At which thickness of a film with (110) faces does TiN (rock salt) reach a surface energy of 2.60 J/m², within 0.01 J/m²? I worked this out with PBE calculations in Quantum ESPRESSO 7.5. Runs are possible at 4.5, 6, 7.5 and 9 Å and at no setting in between.

Starting at 4.5 Å, the calculation gave 2.80 J/m². After the first result came back too high at an end of the range, the search could only go one way. 7.5 Å was next in line and returned 2.69 J/m². Moving further in the same direction, to 9 Å, gave 2.60 J/m². That was close enough, so the search ended after three runs.